SiGe5P6 (Cm): setting the minimum direct gap by changing the strain along [100] under uniaxial stress

For SiGe5P6 (Cm), the strain along [100] under uniaxial stress is changed until the minimum direct gap is 0.43 eV, within 0.01 eV. All runs are done with PBE+D3(BJ) in VASP. Only the values -1.2, 0, +1.2 and +2.4 % can be sampled in the calculations.

The first run, at 0 %, gives 0.47 eV.

The result is above the target. A single run cannot show the direction, so the next run is at -1.2 %. It gives 0.41 eV.

We found no setting that fits. -1.2 % and 0 % are neighbouring settings, and their results bracket the target of 0.43 eV. Both fall outside the tolerance. -1.2 % gives the closest value, 0.41 eV. A straight line between the two results meets the target at about -0.8 %.